There are 15 crystals of space group C2/m that contain nitrogen to choose from. The target is a density of 4.282 g/cm³, with a tolerance of 0.200 g/cm³. The candidates are calculated one after another with PBEsol in the unnamed code. Each candidate has a known mean atomic mass. These values are given below.

```
candidate   mean atomic mass (u)
ZrHf2TiN4                   69.0
Zr3TiNb2N6                  49.3
ScB2N3                      18.1
Mg2TaN3                     45.3
YScGa6N8                    41.5
YAlGa6N8                    40.4
Sc4Al3N7                    25.6
Zr3Ti4N7                    40.2
Ti2CrN3                     31.6
Y6AlInN8                    49.2
Sc3In2N5                    43.5
Y3Sc2AlN6                   39.0
TiV2Cr2N5                   32.4
HfMo2N3                     68.7
SiGe4SnN8                   39.2
```

We use a trend to guide the search. For crystals of space group C2/m that contain nitrogen, earlier results link a higher mean atomic mass to a higher density in most cases.

The first crystal to be calculated is Y3Sc2AlN6. It gives 5.223 g/cm³. This is too high. The next choice is TiV2Cr2N5, which has a lower mean atomic mass of 32.4 u. Its result is 6.244 g/cm³. With TiV2Cr2N5, the search moved in the wrong direction. This goes against the rule of thumb. Other things besides the mean atomic mass must matter. The next step follows. Since the value is too high, the search moves to a lower mean atomic mass. The next candidate is Sc4Al3N7, with 25.6 u. It gives 4.254 g/cm³. The result lies within the tolerance. This crystal is the answer, found after three runs.